## Selecting a crystal from crystals of three elements by its minimum direct gap

A minimum direct gap of 1.80 eV, within 0.10 eV, is the target. The 11 candidates are crystals of three elements, and each is calculated individually with G0W0@LDA in ABINIT. The crystal structures had been relaxed with LDA before these calculations.

The mean atomic mass of each candidate is already known and listed below.

| candidate | structure | mean atomic mass (u) |
|---|---|---|
| ScAlN2 | P4/mmm | 24.99 |
| TiOF2 | P4/mmm | 25.47 |
| Al2AsP | P3m1 | 39.96 |
| Al2InP3 | P3m1 | 43.62 |
| GaAlSb2 | P3m1 | 85.06 |
| BaTiO3 | Amm2 | 46.64 |
| SnSiO4 | Cmmm | 35.13 |
| Zn3Te2Se | P3m1 | 88.39 |
| BaTiO3 | R3m | 46.64 |
| Ga2AsP | P-4m2 | 61.34 |
| ScInN2 | P4/mmm | 46.95 |

The choice of candidates rests on earlier results for crystals of three elements. In these, the minimum direct gap is mostly smaller where the mean atomic mass is higher.

Beginning with BaTiO3 (R3m), the calculated minimum direct gap is 4.00 eV. Since the result is too high, GaAlSb2 is chosen next for its higher mean atomic mass of 85.06 u. It yields 0.69 eV. A result that is too low calls for a lower mean atomic mass. The candidate Ga2AsP has 61.34 u. It yields 1.84 eV. The target was 1.80 eV, and this result lies within the tolerance. This crystal is therefore the one that was sought.